# Search over the pressure for a desired change in volume per atom of BaMoO3 (cubic perovskite)

The question here is at which pressure the change in volume per atom of BaMoO3 (cubic perovskite) reaches -2.314 %, within 0.300 %. We answer it with r2SCAN calculations in the unnamed code. The available settings for this search are 5, 10, 15 and 20 GPa, so the answer has to be taken from these alone.

We begin at 10 GPa, which yields -4.541 %.

The first value is too low. A run at 5 GPa is needed to establish the direction, and it gives -2.414 %. The result is close enough to the target of -2.314 %, and the search stops after two runs.